Here the task is to find the biaxial strain in the (0001) plane that brings the band gap of AlGaInP3 (P3m1) to 0.79 eV, with a tolerance of 0.01 eV. The runs are done with PBEsol in VASP. I can only run the calculation at 0, +1, +2 and +3 %, so I will restrict the search to these settings.

The first run, at 0 %, gives 1.06 eV.

My first run used a setting at one end of the range, and the value came out too high. That leaves settings on one side only, so I try +2 % next, which gives 0.89 eV.

If the value changed linearly, the target would be reached at about +3.2 %. The closest available setting is +3 %. It gives 0.79 eV.

This is near enough to 0.79 eV, and the search is finished.